Goal: an ionisation energy of 4.37 eV for CdH2O2 (P-3m1), within 0.01 eV, by adjusting the number of layers. Calculations: PBEsol+D3(BJ), SIESTA 5.4.2. I have 1, 2, 3 and 4 layers to choose from when setting up runs, and nothing in between.

I began with 4 layers and got 4.16 eV. The next run uses 3 layers and gives 4.19 eV. I chose it because the first run, made at the extreme setting, gave a result that was too low, so only settings on one side were left. Not far enough yet, so the next run is further along at 2 layers, which gives 4.24 eV. That step went the right way but not far enough, so I went further, to 1 layer. It gives 4.37 eV. That is close enough to 4.37 eV, so I ended the search here.